Target: a change in volume per atom of 5.02 %, within 0.07 %. Candidates: 13 phosphorus-doped crystals that contain nitrogen. Method: LDA in VASP 6.6.1, one calculation at a time. The table lists the distance to the site's neighbours of each candidate. The values come from earlier calculations.

```json
[
  {"candidate": "TaNbCN", "crystal structure": "R3m", "defect": "P-doped, cell of 28 atoms", "mean distance to neighbours (Å)": 2.41},
  {"candidate": "ZrHfN2", "crystal structure": "P-6m2", "defect": "P-doped, cell of 36 atoms", "mean distance to neighbours (Å)": 2.40},
  {"candidate": "Ti2CN", "crystal structure": "R-3m", "defect": "P-doped, cell of 28 atoms", "mean distance to neighbours (Å)": 2.29},
  {"candidate": "AlB5N6", "crystal structure": "Cm", "defect": "P-doped, cell of 48 atoms", "mean distance to neighbours (Å)": 1.83},
  {"candidate": "TaNb2CN2", "crystal structure": "C2", "defect": "P-doped, +2.4% biaxial strain in the (100) plane, cell of 24 atoms", "mean distance to neighbours (Å)": 2.36},
  {"candidate": "Ti2Nb2CN3", "crystal structure": "I4/mmm", "defect": "P-doped, cell of 32 atoms", "mean distance to neighbours (Å)": 2.34},
  {"candidate": "TaNbN2", "crystal structure": "Pmm2", "defect": "P-doped, cell of 32 atoms", "mean distance to neighbours (Å)": 2.33},
  {"candidate": "GaInN2", "crystal structure": "P3m1", "defect": "P-doped, cell of 36 atoms", "mean distance to neighbours (Å)": 2.33},
  {"candidate": "Hf3CN2", "crystal structure": "P-3m1", "defect": "P-doped, cell of 24 atoms", "mean distance to neighbours (Å)": 2.40},
  {"candidate": "BN", "crystal structure": "wurtzite", "defect": "P-doped, cell of 36 atoms", "mean distance to neighbours (Å)": 1.78},
  {"candidate": "NbW2C2N", "crystal structure": "P3m1", "defect": "P-doped, cell of 24 atoms", "mean distance to neighbours (Å)": 2.32},
  {"candidate": "GaIn5As3N3", "crystal structure": "P31m", "defect": "P-doped, cell of 36 atoms", "mean distance to neighbours (Å)": 2.43},
  {"candidate": "HfWN", "crystal structure": "P31m", "defect": "P-doped, cell of 27 atoms", "mean distance to neighbours (Å)": 2.53}
]
```

Earlier results for phosphorus-doped crystals that contain nitrogen show a trend. Those with a larger distance to the site's neighbours mostly have a smaller change in volume per atom. This guides the choice.

For P-doped GaInN2, the first candidate, the calculation gives 3.14 %. The result is below the target. So the next pick is P-doped AlB5N6, with a smaller distance to the site's neighbours of 1.83 Å. It gives 3.44 %. Since the result is too low, the next candidate has a smaller distance to the site's neighbours. This is P-doped BN, with 1.78 Å. Its result: 5.03 %. This is the crystal that was sought.